## Status of the search among crystals that contain tellurium for a wanted density

The task is to find, among 12 crystals that contain tellurium, a crystal whose density is 7.75 g/cm³ to within 0.10 g/cm³. Each candidate is calculated separately using VASP 6.6.1 with rev-vdW-DF2.

The candidates are listed below with their known values of mean atomic mass.

| candidate | mean atomic mass (u) |
|---|---|
| TiWMo2Te8 (P3m1) | 120.4 |
| MoTe2 (CdI2 type) | 117.0 |
| TaReTe4 (P-6m2) | 146.3 |
| Sn4Te2Se3S3 (Pm) | 88.6 |
| GaIn3Te2S2 (P3m1) | 91.7 |
| MgZnTe2 (Amm2) | 86.2 |
| BiSbTe2Se (Pm) | 133.0 |
| GeTe (rock salt) | 100.1 |
| SnPb3TeSe3 (P4mm) | 138.1 |
| GaTe (C2/m) | 98.7 |
| As2Te2Se (R-3m) | 96.8 |
| Ge2TeS (R3m) | 76.2 |

Earlier results for crystals that contain tellurium indicate that the density tends to be higher when the mean atomic mass is higher, so I chose candidates with this in mind. Starting with Ge2TeS, I get 5.31 g/cm³ for the density. The value is below the target. I therefore chose MoTe2, with its higher mean atomic mass of 117.0 u, and got 7.63 g/cm³. From a linear estimate over the last two runs, the mean atomic mass should be about 119.1 u. The closest remaining candidate is TiWMo2Te8 at 120.4 u, which gives 7.76 g/cm³. This crystal is the one that matches the target of 7.75 g/cm³, so the search is complete.